Control of maximum zone-centre phonon frequency without LO shift in Al2O3 (C2/m) by strain along [001] under uniaxial stress

At which strain along [001] under uniaxial stress does the maximum zone-centre phonon frequency without LO shift of Al2O3 (C2/m) come to 844 cm⁻¹, within 2 cm⁻¹? This question is addressed by PBEsol calculations performed with VASP. Runs are available exclusively at -2, -1, 0, +1 and +2 %, and no intermediate settings were examined.

At 0 %, the first run returns 819 cm⁻¹.

As the result lies below the target and the direction of change is not yet known, a second calculation is carried out at +2 %. It gives 797 cm⁻¹.

A linear estimate based on the last two runs places the target near −2.3 %. The closest setting available is −2 %, which yields 843 cm⁻¹.

The target is reproduced within the tolerance, and the search terminates at this point.